We search 11 crystals that contain caesium for a band gap of 1.1 eV, allowing a deviation of 0.2 eV. The calculations, one candidate at a time, use PBE+D3 in PySCF 2.15.1. All calculations start from structures that were relaxed with PBEsol in a previous step.

We can use the mean atomic mass, which is already known for all candidates, and which the table below lists.

| candidate | structure | mean atomic mass (u) |
|---|---|---|
| CsPbI3 | cubic perovskite | 144.16 |
| CsPbBr3 | Amm2 | 115.96 |
| Cs3KBr4 | Pm-3m | 94.68 |
| CsKBr2 | P4/mmm | 82.95 |
| CsPbBr3 | cubic perovskite | 115.96 |
| CsK3Br4 | Pm-3m | 71.23 |
| CsPbF3 | cubic perovskite | 79.42 |
| CsPbBr3 | I4/mcm | 115.96 |
| CsPbCl3 | cubic perovskite | 89.29 |
| Cs2SnI6 | Fm-3m | 127.33 |
| CsSnI2Br | P4/mmm | 117.06 |

The choice of candidates is guided by earlier results for crystals that contain caesium, in which a higher mean atomic mass mostly comes with a smaller band gap.

As a first candidate we take CsPbF3, which gives 2.7 eV. Since we are above the target, the next candidate should have a higher mean atomic mass. We choose Cs3KBr4, whose mean atomic mass is 94.68 u, and get 4.4 eV. Contrary to the rule of thumb, Cs3KBr4 takes us further from the target. Clearly the mean atomic mass does not decide everything, and the search goes on. Because the value is above the target, we look for a higher mean atomic mass and take CsPbI3 (144.16 u). Its result is 1.2 eV. With this result the search is over, because this crystal is the one being sought.